The question here is at which strain along [010] under uniaxial stress the volume per atom of Ge2SnTe2Se (Cm) reaches 28.470 Å³, within 0.010 Å³. It is answered with r2SCAN calculations in VASP 6.6.1. Calculations for this entry are available only at -1.5, -0.75, 0, +0.75 and +1.5 %.

The first run, at -1.5 %, gives 28.270 Å³.

Given that stretching a crystal usually gives it more volume, a result that is too low calls for a move toward 0 %. The run there gives 28.331 Å³.

The last step went the right way but not far enough, so the next run is at +0.75 %, further on, and gives 28.412 Å³.

Taking a straight line through the previous two runs, the target falls at about +1.29 %, and the closest setting that can be used, +1.5 %, produces 28.476 Å³.

With this the result falls inside the tolerance, so no further runs are needed.

The following table gathers all of these runs in the order in which they were carried out.

| strain (%) | volume per atom (Å³) |
|---|---|
| -1.5 | 28.270 |
| 0 | 28.331 |
| 0.75 | 28.412 |
| 1.5 | 28.476 |